The elastic constant C44 of crystals of space group P-43m and the search for a wanted value

The aim of this search is to find which of 11 crystals of space group P-43m has an elastic constant C44 of 63 GPa, within 3 GPa. The elastic constant C44 is calculated with PET-OMat-S in UPET for one candidate at a time.

For each candidate, the formation energy is already known from earlier calculations. These values are listed below.

| candidate | formation energy (eV/atom) |
|---|---|
| MgZn3Te4 | −0.57 |
| Cu4SnN4 | 0.70 |
| Zr4Co4Sb3P | −0.77 |
| Mg3Cu3As4 | −0.14 |
| In4Sb3P | −0.11 |
| Mg4MnN4 | −0.14 |
| Si3Ge5 | 0.02 |
| Ge5C3 | 0.57 |
| Mg3ZnSe4 | −1.11 |
| Li3CrS4 | −0.95 |
| Si7C | 0.16 |

Among crystals of space group P-43m, earlier results show that those with a higher formation energy mostly also have a higher elastic constant C44. This trend guided the choice of candidates.

1. As a starting point, Mg3ZnSe4 is calculated, giving an elastic constant C44 of 25 GPa.
2. Since the result lies below the target, the next candidate should have a higher formation energy. This is MgZn3Te4, with −0.57 eV/atom, and its calculation gives 25 GPa.
3. As this is below the target, the next candidate is Si3Ge5, whose formation energy of 0.02 eV/atom is higher. Its calculation yields 62 GPa.

This crystal therefore meets the target of 63 GPa, and no further candidates need to be examined.